The task is to find, among 11 crystals of three elements, a crystal whose band gap is 5.5 eV to within 0.2 eV. Each candidate is calculated separately using the unnamed plane-wave code with PBE+D4.

The mean atomic mass of each candidate is already known and is listed below.

```
candidate,mean atomic mass (u)
Ge2Sb2Te5 (P-3m1),114.09
MgO2H2 (P-3m1),11.66
RbCaF3 (cubic perovskite),36.51
LiInTe2 (chalcopyrite),94.24
Lu2AlSb2 (Immm),124.09
TlCdF3 (cubic perovskite),74.76
CsSnI3 (cubic perovskite),126.46
BaZrO3 (cubic perovskite),55.31
ZnSnP2 (I-42d),61.51
HfSiO4 (I4_1/amd),45.10
CuInS2 (chalcopyrite),60.62
```

For crystals of three elements, the band gap is mostly smaller where the mean atomic mass is higher, according to earlier results. This guided my choice. I started with RbCaF3. Its band gap comes out as 6.5 eV. Since the result is too high, I moved to HfSiO4, whose mean atomic mass is higher at 45.10 u. The result is 5.4 eV. With this result, I have found the crystal I was looking for, after two runs.